The biaxial strain in the (11-20) plane is adjusted until the strain normal to the plane of Ba3SrTa2O9 (P-3m1) lies within 0.10 % of 1.45 %. Each run uses AM05 as implemented in SIESTA. Runs could be carried out at -2, -1, +1 and +2 % and at no other setting.

A first calculation is made at -1 %. It yields 0.66 %. It is known that a crystal that is stretched in a plane usually gets thinner across it. With the current value too low, this fixes the side on which the next setting lies. The run at -2 % gave 1.39 %. This result lies within the tolerance, so the search ends here.